Searching crystals of space group R-3m that contain boron for a given Debye temperature

Which of 9 crystals of space group R-3m that contain boron has a Debye temperature of 242 K, within 20 K? I calculate the Debye temperature with PBEsol in Quantum ESPRESSO, one candidate at a time.

The table below gives the mean atomic mass of each candidate, which is known in advance.

| candidate | mean atomic mass (u) |
|---|---|
| Ti2NbB6 | 28.2 |
| Zr2AlB6 | 30.5 |
| HfTi2B6 | 37.7 |
| YPt3B | 137.0 |
| Nb2MoB6 | 38.5 |
| ZrTi2B6 | 28.0 |
| Nb2VB6 | 33.5 |
| Ti2VB6 | 23.5 |
| Ta2AlB6 | 50.4 |

Earlier results for crystals of space group R-3m that contain boron show that those with a higher mean atomic mass mostly have a lower Debye temperature. I use this to guide my choice.

For Ti2VB6, the first crystal I calculate, the result is 1197 K. Since the value is too high, I choose a crystal with a higher mean atomic mass, namely YPt3B at 137.0 u. Its result is 233 K. This is the crystal I was looking for, so the search ends here.